## Searching crystals that contain germanium for a given band gap

The question is which of 15 crystals that contain germanium has a band gap of 4.33 eV, within 0.10 eV. To answer it, the band gap is calculated with PBE in Quantum ESPRESSO, one candidate after the other. The formation energy of each candidate is known from earlier calculations and is listed below.

```
candidate     structure  formation energy (eV/atom)
TaPdGe           P4/nmm                       -0.21
Pd2SiGe          Pmc2_1                       -0.48
GeSnSe2          Cmc2_1                       -0.32
Ba6SiGeO10        I-42m                       -2.67
Si3Ge3Pb2C2        Imm2                        0.35
Hf2SiGeO8            Cm                       -2.70
Co3RuSi3Ge           R3                       -0.45
Ge2Pb2Te2SeS       Pmm2                       -0.26
GeSnO4               C2                       -1.43
Pd2SiGe            Pmma                       -0.42
ZrSi4GeN8           I-4                       -0.82
Ti2Ni2SiGe       P2_1/m                       -0.76
GeSnO4            F-43m                       -1.33
SiGe3O8            P3m1                       -1.79
Sr6SiGeO2          Imm2                       -1.37
```

Earlier results indicate that, for crystals that contain germanium, the band gap is mostly smaller where the formation energy is higher. The choice of candidates follows this pattern.

The first candidate is Ge2Pb2Te2SeS, and its band gap comes out as 0.27 eV. Since the value is too low, we turn to Ba6SiGeO10, with a lower formation energy of -2.67 eV/atom. The result is 3.20 eV. To bring the value up, the search moves to a lower formation energy. With -2.70 eV/atom, Hf2SiGeO8 is chosen, and it gives 4.31 eV. The result is close enough to 4.33 eV, so this crystal is the one the search was looking for.